The band gap of Y3AlO6 (R3) was to be brought to 4.69 eV, within 0.03 eV, by choosing the biaxial strain in the (0001) plane. Each run used LDA in CP2K. The crystal structures had been relaxed with PBEsol before these calculations. Runs were possible only at -1.6, -0.8, 0, +0.8 and +1.6 %.

The first run, at 0 %, gave 4.52 eV. Since the result was too low and the direction was not yet known, a run at +0.8 % was added. It returned 4.39 eV. From a straight line through the last two points, the target lay at about -1.05 %. A run at the nearest available setting, -0.8 %, returned 4.64 eV. The result moved toward the target but fell short. A run further on, at -1.6 %, gave 4.77 eV. No available setting satisfied the tolerance. The two neighbouring runs, -1.6 % and -0.8 %, enclosed 4.69 eV between them. The nearer result belonged to -0.8 % (4.64 eV), and linear interpolation indicated about -1.11 %.